Out of 11 films that contain oxygen, the goal is one with an ionisation energy of 6.2 eV, within 0.1 eV. Candidates are calculated one after another with vdW-DF-cx in SIESTA 5.4.2.

For each candidate, the mean nearest-neighbour distance is known from earlier work. The table lists them.

| candidate | crystal structure | film | mean nearest-neighbour distance (Å) |
|---|---|---|---|
| InCuO2(11-20) | R3m | 7.0 Å | 1.984 |
| KCaCO3F(11-20) | P-6m2 | 12.9 Å | 1.781 |
| Ba2SnO4(001) | I4/mmm | 19.9 Å | 2.262 |
| ZrO2(010) | P2_1/c | 7.9 Å | 2.026 |
| Sr2ZnCu2S2O2(100) | I4/mmm | 7.9 Å | 2.250 |
| HfO2(100) | P4_2/nmc | 7.1 Å | 2.012 |
| Al2CuAgO4(11-20) | P-6m2 | 5.8 Å | 1.860 |
| MgO(001) | rock salt | 6.3 Å | 2.123 |
| ZnWO4(010) | P2/c | 17.5 Å | 1.877 |
| Li2O(110) | antifluorite | 13.1 Å | 2.002 |
| Ta2O5(010) | Cmmm | 19.5 Å | 1.929 |

Earlier results for films that contain oxygen show that those with a larger mean nearest-neighbour distance mostly have a lower ionisation energy. That is a useful guide when choosing the next candidate.

First up is ZnWO4(010), with an ionisation energy of 7.2 eV.

To bring the value down, the next candidate needs a larger mean nearest-neighbour distance. That is Li2O(110), with 2.002 Å, which gives 4.7 eV.

Drawing a straight line through the last two points, the target sits near a mean nearest-neighbour distance of 1.927 Å. The closest remaining crystal is Ta2O5(010), at 1.929 Å, which gives 5.5 eV.

So the search ends without a hit. Going by the results so far and the rule that guided the search, the crystal we want should have a mean nearest-neighbour distance between 1.877 Å and 1.929 Å, but none of the candidates left untried falls in that window. The closest we got was Ta2O5(010)'s, at 5.5 eV, after three runs.